The aim is a crystal with a minimum direct gap of 6.551 eV, within 0.300 eV, chosen from 9 crystals of space group I-4. Candidates are calculated one by one with HSE06 in PySCF 2.15.1. These values rest on structures that had already been relaxed, using PBEsol rather than the present method.

I already know the mean atomic mass of all candidates. Here it is:

\begin{tabular}{lr}
\hline
candidate & mean atomic mass (u) \\
\hline
BAsO4 & 24.95 \\
ZrSnSe4 & 87.64 \\
Al2HgTe4 & 109.28 \\
BNO4 & 14.80 \\
BPO4 & 17.63 \\
BSbO4 & 32.76 \\
SiSnS4 & 45.84 \\
K2BaGeO4 & 44.02 \\
GeSnSe4 & 84.54 \\
\hline
\end{tabular}

Among crystals of space group I-4, a higher mean atomic mass has mostly gone with a smaller minimum direct gap in earlier results, so I let that steer the search.

To begin, I calculate SiSnS4 and obtain a minimum direct gap of 3.272 eV. That is too low, so I turn to a crystal with a lower mean atomic mass: BNO4, at 14.80 u. It gives 8.908 eV. Drawing a straight line through the two latest points, I expect the target at a mean atomic mass of about 27.78 u. I take BAsO4, at 24.95 u, the nearest one left, and obtain 6.742 eV. The result lies within the tolerance of the target, which makes this the crystal I wanted.